### Biaxial strain in the (111) plane needed to reach a target in-plane stress in AlN (zinc blende)

At which biaxial strain in the (111) plane does the in-plane stress of AlN (zinc blende) reach 8.1 GPa, within 1.0 GPa? This is answered here by calculations with PBE in Quantum ESPRESSO. For this question, results exist at -2, -1, +1 and +2 % only.

The search starts at -2 %, and the value there is -10.3 GPa. Because more stretching needs more tensile stress, a result that is too low tells us which side to search on. The next run uses +1 % and gives 4.6 GPa. The last two results, joined by a straight line, reach the target at about +1.7 %. Taking the nearest available setting, +2 %, gives 8.8 GPa. The value is within the tolerance, which completes the search after three runs.